# Search over share of Sb replaced by As for a chosen transverse speed of sound of Al5InSb6 (Pm)

A transverse speed of sound of 2.88 km/s, within 0.03 km/s, is targeted for Al5InSb6 (Pm) by varying the share of Sb replaced by As. All runs were made in UPET with PET-MAD-S 1.6. Calculations can be carried out at 16.7, 66.7, 83.3 and 100 % only.

The first run, at 16.7 %, gives 2.44 km/s. A result that is too low at the edge of the range leaves only one direction open. Accordingly, 83.3 % was chosen next, giving 2.87 km/s. The target of 2.88 km/s is thus met within tolerance, and the search stops here.